Finding the pressure at which TaWTe3S (P3m1) reaches a target density of states near the Fermi level

The task is to find the pressure at which TaWTe3S (P3m1) has a density of states near the Fermi level of 0.79 states/eV per atom, to within 0.01 states/eV per atom. Calculations with rev-vdW-DF2, performed in VASP 6.6.1, provide the answer. Only the settings 0, 2, 4 and 6 GPa can be used in the calculations.

The first run, at 0 GPa, gives 0.74 states/eV per atom. An extreme setting was tried first. Its result falls short of the target, which leaves settings on one side only. Next: 4 GPa, with 0.83 states/eV per atom. From the last two runs, a linear estimate gives about 2.2 GPa. The next run is made at 2 GPa, the setting closest to it, with the result 0.79 states/eV per atom. This agrees with the target of 0.79 states/eV per atom within the tolerance, which concludes the search after three runs.